We look for the biaxial strain in the (0001) plane that brings the mean nearest-neighbour distance of SiSn3O8 (R-3) to 1.921 Å (tolerance 0.002 Å), calculating with MACE-MPA-0 in MACE. Keep in mind that runs are restricted to 0, +0.8, +1.6 and +2.4 %.

The search begins at +2.4 %, with a result of 1.950 Å. We are too high at the moment. Since stretching a crystal usually moves its atoms apart, +0.8 % is the sensible next step. It comes out at 1.928 Å. Drawing a straight line through the last two results gives roughly +0.29 %. The nearest setting we can use is 0 %, and it gives 1.917 Å. No setting meets the target. 0 % and +0.8 % are neighbours, and 1.921 Å lies between their results, but neither is within the tolerance. The closest is 0 %, at 1.917 Å. A straight line between the two reaches 1.921 Å at about +0.29 %.